Task: find the biaxial strain in the (0001) plane at which Ga2BAs3 (P3m1) has a volume per atom of 19.50 Å³, within 0.05 Å³. The runs use r2SCAN in GPAW. The available settings are -1, 0, +1 and +2 %, and no others.

At 0 %, the first run gives 19.84 Å³.

At this point the value is too high. The next setting follows from a known fact: stretching a crystal usually gives it more volume. So we take -1 %. This gives 19.53 Å³. This meets the target 19.50 Å³. No further runs are needed.